# Finding the strain along [110] under uniaxial stress at which Sr2TiSnO6 (I4/m) reaches a target band gap

At what strain along [110] under uniaxial stress does Sr2TiSnO6 (I4/m) reach a band gap of 2.778 eV, within 0.006 eV? Calculations with PBE in VASP 6.6.1 can answer that, as follows. Runs can be set up at 0, +1, +2 and +3 %, but not at any setting other than these.

At +3 % the result is 2.695 eV.

The first run used a setting at one end of the range, and its value came out too low. That leaves only the settings on one side, so the next run uses +2 %. It gives 2.738 eV.

Fitting a straight line to the last two runs gives roughly +1.1 %. Taking the nearest available setting, +1 %, the result is 2.779 eV.

This result is close enough to 2.778 eV, and the search ends after three runs.